For ScAlGa6O12 (P1), the biaxial strain in the (001) plane giving a minimum direct gap of 3.24 eV (within 0.02 eV) is determined by r2SCAN calculations in the unnamed code. Structural relaxation preceded these calculations and was done with PBE. The available settings are limited to -0.75, 0, +0.75 and +1.5 %.

The first run, at 0 %, gives 3.32 eV.

The value is too high. With a single run the direction is unclear, so a second run is made at +1.5 %. It gives 3.07 eV.

Fitting a straight line to the last two runs puts the target near +0.48 %. At +0.75 %, the nearest available setting, the result is 3.20 eV.

With the target of 3.24 eV falling between the results for the neighbouring settings 0 % and +0.75 %, and neither within tolerance, the search ends without a match. The best available setting is +0.75 %, giving 3.20 eV. The target would be reached at about +0.50 % on a straight line between the two.

All runs described above, in the order performed:

```
strain (%)  minimum direct gap (eV)
0                              3.32
1.5                            3.07
0.75                           3.20
```